The question here is at which pressure the lattice parameter a of AlInO3 (cubic perovskite) reaches 3.6314 Å, within 0.0020 Å. We answer it with r2SCAN calculations in the unnamed plane-wave code. Only the settings 0, 2, 4, 6 and 8 GPa were available for the runs.

A first calculation at 0 GPa gives a value of 3.6656 Å. With the value too high, the choice of the next setting follows from the fact that pressure usually shortens the lattice parameters. Accordingly, 2 GPa is tried next, and it yields 3.6539 Å.

Based on a linear estimate through the last two runs, the target should lie at about 5.8 GPa. At 6 GPa, the nearest available setting, the result is 3.6320 Å. This is within the tolerance, and the search ends with three runs in total.